The strain along [100] under uniaxial stress at which the volume per atom of In2AsP (P-4m2) reaches 28.03 Å³, within 0.02 Å³, is determined from PBE+D3 calculations performed with SIESTA 5.4.2. The accessible settings were limited to 0, +1, +2 and +3 %, and no intermediate values were considered.

At 0 %, a value of 27.77 Å³ is obtained. The value obtained so far was too low. Since stretching a crystal usually gives it more volume, the search was moved to +1 %, where 27.91 Å³ was obtained. Linear estimation based on the last two runs gives a setting of about +1.9 %. The run at +2 %, the closest available, results in 28.03 Å³. The target of 28.03 Å³ is thus met within the tolerance, and no further runs were required.